**Search for a specified band gap in crystals of space group R3 that contain oxygen**

The aim is to find, among 13 crystals of space group R3 that contain oxygen, one whose band gap equals 4.60 eV within 0.20 eV. Candidates are calculated one at a time with LDA, using CP2K. The geometries entering these calculations had been relaxed with PBEsol.

The mean atomic mass of each candidate is already known and is listed below.

```
candidate,mean atomic mass (u)
Sc3AlO6,25.78
MgHgGeSnO6,51.22
Ti2CdSnO6,42.28
Ti2MnCuO6,31.02
CrCuSn2O6,44.90
MgZnGeSnO6,37.70
Cd2SiGeO6,42.15
TiCuSn2O6,44.48
ScAlO3,23.99
Y3AlO6,38.97
MgCdGeSnO6,42.40
ScAl2GaO6,26.46
AlGa2InO6,37.72
```

Among crystals of space group R3 that contain oxygen, a higher mean atomic mass mostly goes with a smaller band gap, according to earlier results. The search uses this trend.

We start with MgHgGeSnO6, which gives 1.17 eV.

Since the result falls short of the target, the next candidate has a lower mean atomic mass. This is MgZnGeSnO6 (37.70 u), which gives 2.22 eV.

To raise the result, we select ScAl2GaO6, with a lower mean atomic mass of 26.46 u. Its value is 4.55 eV.

This crystal meets the target, and no further candidates are examined.